The question is which of 11 crystals with the Heusler structure has a minimum optical phonon frequency equal to 127 cm⁻¹ to within 5 cm⁻¹. Candidates are calculated one after another with PBE, using VASP 6.6.1. Values of volume per atom for all candidates are available from earlier calculations and are given in the table.

```
candidate  volume per atom (Å³)
Ru2SiGe                   13.35
NbNiMo2                   15.20
TaCo2Ag                   13.72
InAuSn2                   24.87
LaMgAg2                   23.96
InNi2Sn                   15.94
Li2AlIn                   17.49
Li2AlAg                   15.40
TiTaCu2                   14.87
TiCo2Sn                   14.11
LiAl2Ni                   12.76
```

Earlier results for crystals with the Heusler structure show that those with a larger volume per atom mostly have a lower minimum optical phonon frequency. This guides the choice of candidates.

The first candidate is InNi2Sn. Its minimum optical phonon frequency is 87 cm⁻¹.

Since the value falls short of the target, the search moves to a smaller volume per atom. LiAl2Ni, at 12.76 Å³, gives 211 cm⁻¹.

Assuming a linear relation between the last two points gives 14.91 Å³. The remaining candidate closest to this in volume per atom is TiTaCu2 (14.87 Å³). Its value is 124 cm⁻¹.

The result agrees with the target of 127 cm⁻¹ within the tolerance. This crystal is therefore the one sought, found after three runs.